Which biaxial strain in the (0001) plane gives MgTe (wurtzite) a volume per atom of 34.36 Å³? The tolerance is 0.10 Å³. Runs with PET-MAD-S 1.6 in UPET settle this. Each run must use one of the settings -2.4, -1.2, 0, +1.2 and +2.4 %.

The first run, at -2.4 %, gives 32.84 Å³. The result up to now is too low. The relevant fact is that stretching a crystal usually gives it more volume. This points toward 0 %. At 0 % the value is 33.82 Å³.

The last two runs define a straight line. It meets the target at about +1.3 %. At +1.2 %, the nearest setting, the value is 34.30 Å³. The tolerance is met. The search is complete after three runs.